The density of Al2B2SbN3 (Amm2) depends on the pressure. The aim is a value of 3.591 g/cm³, within 0.050 g/cm³. The runs use PBE in VASP. Calculations are available only at 0, 4, 8 and 16 GPa.

A first calculation at 16 GPa yields 4.474 g/cm³.

A result that is too high calls for a change of setting. The change is chosen because pressure raises the density. 4 GPa is taken next. It yields 3.601 g/cm³.

This is within the tolerance. The search ends here.